# Matching a desired volume per atom within a set of crystals of space group P-3m1

This search goes through 14 crystals of space group P-3m1 to find one with a volume per atom of 17.33 Å³ within 0.70 Å³. The calculations use PBE in the unnamed code, one crystal at a time. Known values of the mean atomic mass for the candidates are collected in this table.

| candidate | mean atomic mass (u) |
|---|---|
| MgCd2S3 | 57.6 |
| MgNiTe2 | 84.5 |
| Zr2B3 | 43.0 |
| CrAl5N6 | 22.6 |
| SiTe | 77.8 |
| SrO2 | 39.9 |
| Ba3TaH9 | 46.3 |
| Nb2PdS2 | 71.3 |
| Pt2F3 | 89.4 |
| Ge2Sb2Se | 93.6 |
| MgTl2S2 | 99.4 |
| Mg2Si3N3 | 21.9 |
| Mg3Sn2N2 | 48.3 |
| Mg2CdSe3 | 66.3 |

Since earlier results for crystals of space group P-3m1 show that a higher mean atomic mass mostly goes with a larger volume per atom, the mean atomic mass serves as a guide in this search. We start with Ge2Sb2Se, which gives 30.39 Å³. Since the value is too high, the next candidate is Mg3Sn2N2, with a lower mean atomic mass of 48.3 u. Its result is 17.38 Å³. This is the crystal that was looked for, so the search ends here.